Searching tungsten-doped crystals that contain nitrogen for a crystal with a given change in volume per atom

We search 11 tungsten-doped crystals that contain nitrogen for one with a change in volume per atom of -0.987 %, within 0.040 %, and calculate the change in volume per atom with r2SCAN in the unnamed plane-wave code for one candidate at a time. The candidates and their distances to the site's neighbours, known from earlier calculations, appear in the table.

| candidate | crystal structure | defect | mean distance to neighbours (Å) |
|---|---|---|---|
| HfTiN2 | P-6m2 | W-doped, cell of 36 atoms | 2.1480 |
| Zr2NbC2N | P-3m1 | W-doped, cell of 24 atoms | 2.2470 |
| Ti2AlN | P6_3/mmc | W-doped, cell of 32 atoms | 2.1356 |
| Ta4Nb4CN3 | P3m1 | W-doped, cell of 48 atoms | 2.1527 |
| Hf2Ti2NbN5 | R3m | W-doped, cell of 40 atoms | 2.2214 |
| HfNbCN | R3m | W-doped, cell of 28 atoms | 2.2309 |
| HfTi4N5 | R-3m | W-doped, cell of 40 atoms | 2.2138 |
| TiCrN2 | R-3m | W-doped, cell of 28 atoms | 2.1246 |
| Zr3HfCN3 | Pmmm | W-doped, cell of 32 atoms | 2.3060 |
| Nb4N3 | I4/mmm | W-doped, cell of 35 atoms | 2.1880 |
| Hf2InN | P6_3/mmc | W-doped, cell of 32 atoms | 2.2468 |

The choice follows a trend from earlier results for tungsten-doped crystals that contain nitrogen: where the distance to the site's neighbours is larger, the change in volume per atom is mostly smaller.

1. The first candidate is W-doped Hf2Ti2NbN5, and its change in volume per atom comes out at -0.324 %.
2. The last value lies above the target, so the next candidate needs a larger distance to the site's neighbours. We choose W-doped Zr2NbC2N (2.2470 Å), which gives -0.885 %.
3. To bring the value down, we take W-doped Zr3HfCN3, a crystal with a larger distance to the site's neighbours of 2.3060 Å. The result is -0.985 %.

This is the crystal in question, and the search ends after three runs.